## Locating a prescribed ionisation energy within films with (11-20) faces

The aim is to find, among 8 films with (11-20) faces, one with an ionisation energy of 6.103 eV, within 0.100 eV. Candidates are calculated one after the other with HSEsol in VASP. The geometries had been relaxed with r2SCAN before the present calculations.

From earlier calculations, the band gap is known for each candidate. The values are:

```
candidate	crystal structure	film	band gap (eV)
ScInO3(11-20)	R3c	10.8 Å	3.41
RbPb2AsBr2(11-20)	P-6m2	6.4 Å	1.07
AlGeP(11-20)	P3m1	7.8 Å	1.02
KHgAs(11-20)	P6_3/mmc	9.0 Å	1.41
ScAl2InN4(11-20)	P3m1	8.3 Å	2.50
RbSbF6(11-20)	R-3	7.7 Å	7.73
Pb2TeS(11-20)	R-3m	6.7 Å	0.20
MgZn4S5(11-20)	R3m	7.8 Å	3.80
```

For films with (11-20) faces, earlier results link a larger band gap to a higher ionisation energy in most cases. Candidates are chosen with this in mind. The calculation for ScInO3(11-20) comes first and yields 7.605 eV. Above target, so the next candidate is KHgAs(11-20), with a smaller band gap of 1.41 eV. It gives 4.333 eV. A straight line through the last two results puts the target at a band gap of about 2.49 eV. Of the remaining candidates, ScAl2InN4(11-20) comes nearest (2.50 eV) and gives 5.457 eV. The search ended without a match. From the results so far and the search rule, the wanted crystal should have a band gap between 2.50 eV and 3.41 eV. No untried candidate lies in that range. Closest result: ScAl2InN4(11-20), with 5.457 eV.